## Tuning the minimum optical phonon frequency of ScInN2 (R-3m) by biaxial strain in the (0001) plane

This section determines, by PBEsol calculations in VASP, the biaxial strain in the (0001) plane for which the minimum optical phonon frequency of ScInN2 (R-3m) is 124 cm⁻¹, within 1 cm⁻¹. Runs are restricted to the settings 0, +1.2, +2.4 and +3.6 %.

The first run, at 0 %, gives 133 cm⁻¹. At the limit of the range the value obtained was higher than required. The search therefore moves inward to +1.2 %, for which the calculation gives 128 cm⁻¹. The straight line through the two most recent points crosses the target at about +2.2 %. A run at +2.4 %, the nearest available setting, gives 125 cm⁻¹. This result lies within the tolerance, and the search ended.

All calculations described above are summarized below in chronological order.

| strain (%) | min. optical phonon at Γ (cm⁻¹) |
|---|---|
| 0 | 133 |
| 1.2 | 128 |
| 2.4 | 125 |